Here we have 13 crystals that contain hydrogen, and we want the one whose band gap is 3.53 eV, give or take 0.20 eV. The band gap of each candidate gets calculated with MS2 in VASP, one after the other. Before any of these calculations, the crystal structures had been relaxed with PBEsol, which is another method.

Each candidate comes with a known mean atomic mass:

\begin{tabular}{lrr}
\hline
candidate & structure & mean atomic mass (u) \\
\hline
BaYSiH & P-6m2 & 63.8 \\
KH2BrCl2O & Pc & 29.7 \\
Rb4HCl3 & I4/mmm & 56.2 \\
BaAlSiH & P3m1 & 48.4 \\
Ag4AsH & R-3m & 84.6 \\
BaTlSiH & P3m1 & 92.7 \\
NaH & rock salt & 12.0 \\
Rb4HCl3 & Imma & 56.2 \\
NaMnH3 & cubic perovskite & 16.2 \\
KH2Cl3O & Pc & 23.4 \\
AlHS2 & Pnma & 23.0 \\
Rb4HCl3 & P4/mmm & 56.2 \\
AlHO2 & Pnma & 15.0 \\
\hline
\end{tabular}

We can lean on earlier results here. For crystals that contain hydrogen, a higher mean atomic mass mostly comes with a smaller band gap.

1. Starting with BaTlSiH, we get a band gap of 0.16 eV.
2. This undershoots. The search turns to BaAlSiH, whose mean atomic mass is lower at 48.4 u. The result is 0.91 eV.
3. Below the target. Next is AlHO2, whose mean atomic mass is lower at 15.0 u, giving 6.42 eV.
4. If the change between the last two results were linear, the target would sit at a mean atomic mass of about 32.5 u. Among those left, KH2BrCl2O is closest at 29.7 u. It gives 3.12 eV.
5. Drawing a straight line through these two points, the target falls near a mean atomic mass of 27.9 u. Closest among the remaining crystals is KH2Cl3O (23.4 u), which gives 3.47 eV.

This is the crystal that meets 3.53 eV, and we stop.